Target: a longitudinal speed of sound of 6.40 km/s, within 0.06 km/s, among 16 crystals of space group Fm-3m that contain oxygen. Each candidate is calculated separately with r2SCAN in VASP. The candidates, with their mean atomic mass, which is known already:

| candidate | mean atomic mass (u) |
|---|---|
| Ba2WMoO6 | 65.0 |
| Cs2NbSbO6 | 57.6 |
| Ba2BiAsO6 | 65.5 |
| Ba2TiPbO6 | 62.6 |
| Ba2CoWO6 | 61.3 |
| Ba2TiNbO6 | 51.1 |
| Ba2InOsO6 | 67.6 |
| BaGe2PbO6 | 58.6 |
| Sr2FeBiO6 | 53.6 |
| Ba2BiPO6 | 61.1 |
| Ba2ZrTiO6 | 51.0 |
| BaSrNb2O6 | 50.7 |
| Ba2YNbO6 | 55.2 |
| Ba2AlOsO6 | 58.8 |
| Ca2NbAlO6 | 29.6 |
| Ba2NiWO6 | 61.3 |

The choice leans on earlier results for crystals of space group Fm-3m that contain oxygen, where a higher mean atomic mass has mostly meant a lower longitudinal speed of sound.

Candidate 1 is Ba2ZrTiO6, with a longitudinal speed of sound of 7.16 km/s. That's too high, so next is a crystal with a higher mean atomic mass: Ba2AlOsO6, at 58.8 u. It gives 6.35 km/s. This result fits, so this crystal is the answer and the search ends.